Exercise: choosing among crystals of space group P-1 that contain selenium by band gap

Find, among 9 crystals of space group P-1 that contain selenium, one with a band gap of 2.2 eV within 0.2 eV. Each candidate is calculated in turn with r2SCAN in VASP. Each candidate's mean atomic mass is available from the start:

```
candidate    mean atomic mass (u)
Na5H7Se4O18                  21.3
Pt4Se3S                     131.2
Li4SeSO8                     19.1
Ta2NbVSe8                    94.8
Zn2PHSe5                     62.0
TaNbV2Se8                    84.0
Pb8Te6SeS                   158.4
WSnTe2Se2                   119.3
CuWSe4                       93.9
```

For crystals of space group P-1 that contain selenium, earlier results show that those with a higher mean atomic mass mostly have a smaller band gap, so the choice follows mean atomic mass.

The search begins with Ta2NbVSe8, giving 0.0 eV.

Too low, so the next pick has a lower mean atomic mass: Zn2PHSe5, 62.0 u, giving 2.1 eV.

The search ends here: this crystal is the one sought, after two runs.